Target: a minimum direct gap of 1.753 eV, within 0.100 eV, among 11 crystals that contain palladium. Candidates are calculated one at a time with HSE06@PBE in GPAW 26.7.0. Structures: relaxed with r2SCAN prior to these calculations. Known mean atomic mass for all candidates:

<table>
<tr><th>candidate</th><th>structure</th><th>mean atomic mass (u)</th></tr>
<tr><td>Cs2PdF6</td><td>Fm-3m</td><td>54.03</td></tr>
<tr><td>CsRbPdBr5Cl</td><td>Imm2</td><td>84.42</td></tr>
<tr><td>Rb2PdCl6</td><td>Fm-3m</td><td>54.45</td></tr>
<tr><td>Cs3PdF5</td><td>P4/mbm</td><td>66.68</td></tr>
<tr><td>Li2PdH4</td><td>I4/mmm</td><td>17.76</td></tr>
<tr><td>Nb2Pd3Se8</td><td>Pbam</td><td>87.45</td></tr>
<tr><td>Rb2Pd3Se4</td><td>Fddd</td><td>89.56</td></tr>
<tr><td>Cs2PdCl6</td><td>Fm-3m</td><td>64.99</td></tr>
<tr><td>Na2PdC2</td><td>P-3m1</td><td>35.28</td></tr>
<tr><td>PdP2</td><td>C2/c</td><td>56.12</td></tr>
<tr><td>Ca4PdO6</td><td>R-3c</td><td>32.98</td></tr>
</table>

For crystals that contain palladium, earlier results indicate that minimum direct gaps mostly fall as mean atomic masses rise. Candidates are chosen accordingly. Starting with Rb2PdCl6, the calculation gives 2.466 eV. Above target. Cs3PdF5, whose mean atomic mass is higher at 66.68 u, gives 4.485 eV. The result for Cs3PdF5 moved away from the target, against the rule of thumb. Mean atomic mass is not all that counts. The search continues. A candidate with a higher mean atomic mass should bring the value down. The next one is Rb2Pd3Se4, whose mean atomic mass is 89.56 u, and it gives 1.803 eV. This is the crystal that was sought. The search ends.